We want to find the biaxial strain in the (0001) plane that brings the effective hole mass of SiSe2 (CdI2 type) to 0.39 mₑ, give or take 0.01 mₑ, using PBEsol+D3(BJ) in GPAW. The crystal structures were relaxed beforehand with HSE06+D3. Runs can be done at 0, +0.75, +1.5 and +2.25 %, but not at any setting in between or beyond.

The first run, at 0 %, gives 0.36 mₑ. The value from the first run, taken at one end of the settings, is too low. Settings on one side are all that is left to try. Next comes +0.75 %, giving 0.37 mₑ. A straight line through the last two runs reaches the target at about +2.25 %. The nearest available setting is +2.25 %, which gives 0.96 mₑ. The target lies between the results at +0.75 % and +2.25 %, so the next run is at +1.5 %, between the two. It gives 0.39 mₑ. That meets the target of 0.39 mₑ. The search is complete after four runs.